The aim is to find, among 9 crystals of three elements, one with a Young's modulus of 74.05 GPa, within 4.00 GPa. We calculate the Young's modulus for one candidate at a time with LDA in SIESTA 5.4.2.

Here is the volume per atom for each candidate, taken from earlier calculations.

<table>
<tr><th>candidate</th><th>structure</th><th>volume per atom (Å³)</th></tr>
<tr><td>CsLiSe</td><td>P4/nmm</td><td>26.593</td></tr>
<tr><td>Tl2BiSb</td><td>P4/mmm</td><td>28.854</td></tr>
<tr><td>Mg5TeSe4</td><td>I-4m2</td><td>27.034</td></tr>
<tr><td>InAgSe2</td><td>I-42d</td><td>27.017</td></tr>
<tr><td>Ba3MgO4</td><td>Pm-3m</td><td>18.458</td></tr>
<tr><td>KMgF3</td><td>cubic perovskite</td><td>11.990</td></tr>
<tr><td>TiTeSe</td><td>P3m1</td><td>22.617</td></tr>
<tr><td>WSeS</td><td>P3m1</td><td>18.119</td></tr>
<tr><td>ZnGeN2</td><td>R3m</td><td>11.324</td></tr>
</table>

Since earlier results for crystals of three elements show a larger volume per atom mostly going with a lower Young's modulus, the search follows that pattern when choosing candidates. First up is KMgF3. Its Young's modulus comes out at 138.25 GPa. The result is above the target, so the next candidate should have a larger volume per atom. Ba3MgO4, with 18.458 Å³, comes out at 122.23 GPa. Too high. We move to a larger volume per atom and try TiTeSe (22.617 Å³), which gives 72.54 GPa. That fits, so the search stops with this crystal.